Screening of crystals of space group I4_1md for a specified maximum zone-centre phonon frequency without LO shift

This memo sets out a search among 12 crystals of space group I4_1md for a maximum zone-centre phonon frequency without LO shift of 250.34 cm⁻¹ within 20.00 cm⁻¹, calculating one candidate at a time with r2SCAN in the unnamed code.

The volume per atom of each candidate is known from earlier calculations and is listed below.

```
candidate  volume per atom (Å³)
In2Se3                     34.4
Al2Se3                     27.9
TiMoC                      12.9
TiMoSi                     16.2
NbAs                       17.6
ZrTiO4                     11.6
NbP                        16.0
TiWN                       11.9
GeSnO4                     10.7
Ga2TeS2                    26.1
Ga2Se3                     28.2
HfGeO4                     11.0
```

Among crystals of space group I4_1md, a larger volume per atom has generally gone with a lower maximum zone-centre phonon frequency without LO shift in earlier results, and the search is steered accordingly.

First candidate: TiMoSi, giving a maximum zone-centre phonon frequency without LO shift of 424.49 cm⁻¹. Being too high, this points towards a larger volume per atom. The candidate Ga2TeS2, with a volume per atom of 26.1 Å³, gives 384.38 cm⁻¹. The value exceeds the target. We therefore moved to Ga2Se3, whose volume per atom is larger at 28.2 Å³, and obtained 304.14 cm⁻¹. Since the value is too high, the search moves to a larger volume per atom and takes In2Se3 (34.4 Å³), which yields 243.35 cm⁻¹. That matches the target of 250.34 cm⁻¹, so this is the crystal being looked for.